Target: a shear modulus of 60.46 GPa, within 2.00 GPa, among 10 crystals of space group R3 that contain oxygen. Each candidate is calculated separately with MACE-MPA-0 in MACE. The table lists the volume per atom of each candidate, known from previous calculations.

```
candidate,volume per atom (Å³)
Mg2HfTiO6,11.212
LaRu2SbO6,12.619
LiTiSnBiO6,12.378
Y2ScInO6,13.690
MgZr2ZnO6,12.084
LaSc2AlO6,12.244
La5ScO9,16.173
ScInO3,13.346
Ni3SO6,9.381
TiCo2SnO6,11.259
```

Guide for the choice: in earlier results for crystals of space group R3 that contain oxygen, those with a larger volume per atom mostly have a lower shear modulus. LaRu2SbO6 goes first and comes out at 34.96 GPa. Too low. Going to a smaller volume per atom, I picked Ni3SO6 (9.381 Å³), which gives 96.68 GPa. The last two results, joined by a straight line, point to a volume per atom of about 11.281 Å³. Among the candidates left, TiCo2SnO6 is nearest, with 11.259 Å³, and gives 59.17 GPa. This result fits, so this crystal is the answer and the search ends.